Search for a target surface energy among films that contain cadmium

The aim is to find, among 12 films that contain cadmium, one with a surface energy of 0.23 J/m² within 0.02 J/m². Candidates are calculated one after the other with MACE-MPA-0 in MACE. For each candidate, the mean nearest-neighbour distance from earlier calculations is given in the table.

```
candidate         crystal structure    film  mean nearest-neighbour distance (Å)
KCdSb(100)                   P4/nmm  19.2 Å                               3.1708
CdZnS2(11-20)                   R3m   7.9 Å                               2.3744
MgCd2O3(11-20)                 P3m1   6.9 Å                               2.0528
HfCdAs2O8(100)                I-4m2   3.4 Å                               1.8200
Zn2CdSe2S(010)                   Cm   6.1 Å                               2.3969
CdSnTe3(11-20)                  R3m   8.9 Å                               2.8769
CdCoAs(100)                  P4/nmm  10.0 Å                               2.4674
ScInCdO4(11-20)                 R3m   3.5 Å                               2.0686
Cd5TeSe4(100)                 I-4m2   8.9 Å                               2.6618
ZnCdO2(110)                  P4/mmm   6.8 Å                               2.2041
MgZnCd2S4(11-20)               P3m1  10.0 Å                               2.4272
Cd2SnO4(010)                   Pbam  14.9 Å                               2.1430
```

For films that contain cadmium, earlier results indicate that the surface energy is mostly lower where the mean nearest-neighbour distance is larger. The choice of candidates follows this. Starting with CdCoAs(100), the result is 0.58 J/m². The value is too high, so we turn to CdSnTe3(11-20), whose mean nearest-neighbour distance is larger at 2.8769 Å. Its result is −0.01 J/m². A linear estimate from the last two results places the target near a mean nearest-neighbour distance of 2.7103 Å. The closest remaining candidate is Cd5TeSe4(100), at 2.6618 Å, with 0.23 J/m². This crystal meets the target of 0.23 J/m² within the tolerance, and the search stops.